I want to find, among 9 crystals that contain thallium, one with a shear modulus of 6 GPa, within 1 GPa. I compute the candidates one after another with r2SCAN in the unnamed plane-wave code. Known values of the mean nearest-neighbour distance, from earlier calculations, for each candidate:

| candidate | mean nearest-neighbour distance (Å) |
|---|---|
| LiIn2TlC2 (P-6m2) | 2.2389 |
| TlAgS (Pnma) | 2.7225 |
| Y3ZnTlP4 (P-43m) | 2.6309 |
| TlBr (rock salt) | 3.3423 |
| AlTlAsP (Pmm2) | 2.4716 |
| NaLi2TlTe3 (P4/mmm) | 2.9745 |
| Sc3Tl (Cu3Au type) | 3.1985 |
| Zr2TlC (P6_3/mmc) | 2.5264 |
| Tl2ICl (P4/mmm) | 3.3987 |

Among crystals that contain thallium, a larger mean nearest-neighbour distance has mostly gone with a lower shear modulus in earlier results. I let this guide my choice. Run 1: Zr2TlC, with a shear modulus of 82 GPa. The value is above the target. I move to Tl2ICl, whose mean nearest-neighbour distance is larger (3.3987 Å), and obtain 6 GPa. That matches the target of 6 GPa within the tolerance, and I stop after two runs.